We determine the pressure for which the density of Sb (R-3m) equals 6.839 g/cm³ within 0.010 g/cm³, and we do so by running PBEsol calculations in VASP. For this question, the available settings are 0, 0.5, 1 and 1.5 GPa, and we cannot compute any values in between.

The first run, at 0 GPa, gives 6.770 g/cm³. The current value is too low, and pressure raises the density. The next setting is therefore 0.5 GPa. It returns 6.843 g/cm³. This meets the target of 6.839 g/cm³ within the tolerance, and the search finishes after two runs. An interpolation between the runs gives about 0.473 GPa as the setting for exactly 6.839 g/cm³.